Locating a target value of ionisation energy among films that contain lanthanum

We sought, among 10 films that contain lanthanum, a crystal with an ionisation energy of 3.590 eV, within 0.060 eV. The ionisation energy was calculated for one candidate at a time with PBE in CP2K 2026.2. Structural relaxation had been carried out with PBEsol before the present calculations. The following table lists, for each candidate, the band gap established in earlier calculations.

| candidate | crystal structure | film | band gap (eV) |
|---|---|---|---|
| LaTaO4(001) | P2_1/c | 11.5 Å | 3.94 |
| KLaTi2O6(100) | I-42m | 5.5 Å | 3.09 |
| LaSbO4(010) | Pbcn | 12.9 Å | 2.62 |
| LaLuO3(001) | Pnma | 11.6 Å | 2.99 |
| LaB6(111) | Pm-3m | 4.8 Å | 0.16 |
| LaCuSeO(100) | P4/nmm | 8.0 Å | 1.56 |
| LaYO3(010) | C2/m | 3.8 Å | 2.82 |
| LaH3(110) | Fm-3m | 11.7 Å | 0.34 |
| La3YO6(11-20) | P3m1 | 3.8 Å | 2.78 |
| La2SeO2(11-20) | P-3m1 | 6.1 Å | 1.93 |

The choice of the next candidate draws on earlier results for films that contain lanthanum, in which a larger band gap was mostly accompanied by a higher ionisation energy.

The first calculation, for LaH3(110), yields an ionisation energy of 2.445 eV.

Being below the target, this result points to a larger band gap. La2SeO2(11-20), with 1.93 eV, was therefore calculated next and gives 3.825 eV.

From the last two results, a linear estimate gives a band gap of approximately 1.66 eV. Among the candidates not yet calculated, LaCuSeO(100) (1.56 eV) is nearest, and its value is 3.582 eV.

This crystal is therefore the one sought, and the search ends here.